## Matching a target defect formation energy within a set of point defects in crystals that contain tungsten

Among 12 point defects in crystals that contain tungsten, we look for one with a defect formation energy of 3.88 eV, within 0.20 eV, calculating the defect formation energy with SevenNet-0+D3(BJ) in SevenNet 0.13.0 for one candidate at a time.

The following table collects the outward shift of the neighbours for each candidate, as obtained in earlier calculations.

```json
[
  {"candidate": "WMo3SeS7", "crystal structure": "P3m1", "defect": "Mo-on-W antisite, cell of 48 atoms", "mean outward shift of neighbours (Å)": -0.002},
  {"candidate": "WMo3S8", "crystal structure": "Pmm2", "defect": "S vacancy (site 2 of 4), cell of 23 atoms", "mean outward shift of neighbours (Å)": -0.036},
  {"candidate": "WMo2Se3S3", "crystal structure": "Cm", "defect": "Mo vacancy (next to 2 S and 4 Se), cell of 26 atoms", "mean outward shift of neighbours (Å)": -0.096},
  {"candidate": "W4Se3S5", "crystal structure": "Pm", "defect": "W vacancy (site 2 of 4), cell of 23 atoms", "mean outward shift of neighbours (Å)": -0.105},
  {"candidate": "W2Mo2Se3S5", "crystal structure": "Pm", "defect": "Mo-on-W antisite (next to 4 S and 2 Se), cell of 24 atoms", "mean outward shift of neighbours (Å)": -0.004},
  {"candidate": "W2TeSe2S", "crystal structure": "P3m1", "defect": "W vacancy (next to 3 Se and 3 Te), cell of 23 atoms", "mean outward shift of neighbours (Å)": -0.040},
  {"candidate": "WMoSeS3", "crystal structure": "P3m1", "defect": "Mo vacancy, cell of 23 atoms", "mean outward shift of neighbours (Å)": -0.032},
  {"candidate": "WMoTeSe3", "crystal structure": "P3m1", "defect": "Te vacancy, cell of 23 atoms", "mean outward shift of neighbours (Å)": -0.018},
  {"candidate": "WMoS4", "crystal structure": "P-6m2", "defect": "S vacancy (next to 3 Mo), +2% biaxial strain in the (0001) plane, cell of 23 atoms", "mean outward shift of neighbours (Å)": -0.033},
  {"candidate": "W2Se3S", "crystal structure": "P3m1", "defect": "Se vacancy (site 2 of 3), cell of 23 atoms", "mean outward shift of neighbours (Å)": -0.030},
  {"candidate": "WMoTe2S2", "crystal structure": "P3m1", "defect": "Mo-on-W antisite, cell of 24 atoms", "mean outward shift of neighbours (Å)": 0.001},
  {"candidate": "WMoSe2S2", "crystal structure": "Cm", "defect": "W vacancy, cell of 35 atoms", "mean outward shift of neighbours (Å)": -0.078}
]
```

We are guided by earlier results for point defects in crystals that contain tungsten, in which a larger outward shift of the neighbours mostly came with a lower defect formation energy.

The first candidate is the Mo-on-W antisite in W2Mo2Se3S5, with a defect formation energy of -0.15 eV. Since the value is too low, the next candidate should have a smaller outward shift of the neighbours. We chose the W vacancy in WMoSe2S2, with -0.078 Å, and found 3.72 eV. This is close enough to 3.88 eV to satisfy the tolerance, and we take this crystal as the result.